## Screening tin-doped crystals by change in volume per atom

Which of 10 tin-doped crystals has a change in volume per atom of 1.854 %, within 0.100 %? We calculate the change in volume per atom with r2SCAN+SOC in the unnamed plane-wave code, one candidate at a time.

Earlier calculations give the distance to the site's neighbours for every candidate, as shown in the following table.

| candidate | crystal structure | defect | mean distance to neighbours (Å) |
|---|---|---|---|
| AlAgO2 | R-3m | Sn-doped, cell of 28 atoms | 2.05 |
| Ag | P6_3/mmc | Sn-doped, cell of 36 atoms | 2.94 |
| Hf2Ti5N7 | C2/m | Sn-doped, cell of 28 atoms | 2.19 |
| AlCo2Si2 | P-3m1 | Sn-doped, cell of 45 atoms | 2.44 |
| Nb2GaC | P6_3/mmc | Sn-doped, cell of 32 atoms | 3.02 |
| Ti2O3 | R-3c | Sn-doped, cell of 40 atoms | 2.30 |
| Sc3InN | Pm-3m | Sn-doped, cell of 35 atoms | 3.15 |
| TiS | NiAs type | Sn-doped, cell of 36 atoms | 2.65 |
| TiAlCu2 | Heusler | Sn-doped, cell of 32 atoms | 2.69 |
| SiC | R3m | Sn-doped, cell of 40 atoms | 2.07 |

For tin-doped crystals, a larger distance to the site's neighbours has mostly gone together with a smaller change in volume per atom in earlier results, and this helps us decide which candidate to try.

The search starts with Sn-doped Sc3InN, which gives -0.130 %. Too low. The next choice is Sn-doped TiS, with a smaller distance to the site's neighbours of 2.65 Å, and it yields 3.761 %. From a linear estimate, a distance to the site's neighbours of about 2.90 Å should hit the target. Of the remaining crystals, Sn-doped Ag is closest at 2.94 Å, and its result is 0.704 %. Since the result is below the target, we look for a smaller distance to the site's neighbours. Sn-doped TiAlCu2, at 2.69 Å, gives 1.546 %. The search ends without finding the crystal. As the rule guiding the search and the results so far suggest, its distance to the site's neighbours should be between 2.65 Å and 2.69 Å. No candidate that has not yet been tried lies in this interval. Of the crystals computed, Sn-doped TiAlCu2 gave the closest value, 1.546 %.